Which pressure gives ZnSnSeS (P-6m2) a band gap of 0.997 eV, to within 0.060 eV? Calculations with rev-vdW-DF2 in VASP 6.6.1 are used to find out. Consider only 0, 1, 2 and 4 GPa, since runs at any other setting are not possible here.

At 4 GPa, the calculation yields 0.158 eV. The first value is too low, and it was obtained at an end of the range. Only one direction is left. Setting 2 GPa gives 0.662 eV. Drawing a straight line through the last two results puts the target near 0.7 GPa. The closest setting available is 1 GPa. It gives 0.963 eV. This meets the target of 0.997 eV within the tolerance. The search ends after three runs.